Candidates: 9 crystals of space group P4/mmm. The density of each is calculated in turn with PBE in the unnamed plane-wave code until one reaches 3.55 g/cm³ within 0.20 g/cm³.

For guidance, the already known mean atomic mass of the candidates is tabulated below.

| candidate | mean atomic mass (u) |
|---|---|
| TiGe4 | 68 |
| Hf5AlN6 | 84 |
| LiAlF4 | 18 |
| ScAsS | 51 |
| WGe5 | 91 |
| MgZn3O4 | 36 |
| RbZnOs | 114 |
| Mg3ZrN | 36 |
| Ge3SnTe4 | 106 |

Earlier results for crystals of space group P4/mmm show that a higher mean atomic mass mostly goes with a higher density. This guides the choice among crystals of space group P4/mmm.

Starting with WGe5, the calculated density is 6.83 g/cm³. The last value is too high. Moving to a lower mean atomic mass, the next candidate is ScAsS, with 51 u. It gives 3.46 g/cm³. This crystal is the one sought. The search is complete.